The question is which share of As replaced by Sb gives CdSiAs2 (I-42d) a Debye temperature of 239.2 K, to within 3.0 K. I answered it with PBEsol calculations in VASP 6.6.1. Runs are only available at 0, 25, 50, 75 and 100 %.

A first run at 25 % gives 270.6 K. Too high, but one run can't show which way to move. A second run at 75 %: 239.1 K. 75 % does it, with 239.1 K against the target of 239.2 K. Total: two runs. Interpolated, the exact value 239.2 K falls at about 74.8 %.